The volume per atom of crystals of space group P4mm that contain arsenic and selection of a candidate with the target value

The aim was to find which of 14 crystals of space group P4mm that contain arsenic has a volume per atom of 12.58 Å³ to within 0.80 Å³. Candidates were calculated one after another with VASP at the PBE level.

Values of the mean atomic mass, available for all candidates beforehand, are collected below.

| candidate | mean atomic mass (u) |
|---|---|
| PrAu2As3 | 126.60 |
| GaAs3 | 73.62 |
| Os2ReAs3 | 131.91 |
| Al2As | 42.96 |
| HoNb2As3 | 95.92 |
| Al3B2As | 29.58 |
| GaAsSe3 | 76.31 |
| Al2As5 | 61.22 |
| B3As2 | 36.45 |
| GaB2As3 | 52.68 |
| Al2BAs2 | 42.92 |
| AsTe2 | 110.04 |
| K3OsAs | 76.49 |
| Sn4AsSe | 104.79 |

Earlier results for crystals of space group P4mm that contain arsenic show that those with a higher mean atomic mass mostly have a larger volume per atom. This trend was used to guide the choice of candidates. The search was started with Al2As, giving 19.84 Å³. This result is too high, so a crystal with a lower mean atomic mass was chosen next: Al3B2As, whose mean atomic mass is 29.58 u. It gave 13.25 Å³. This crystal is therefore the one that was sought, and the search was ended.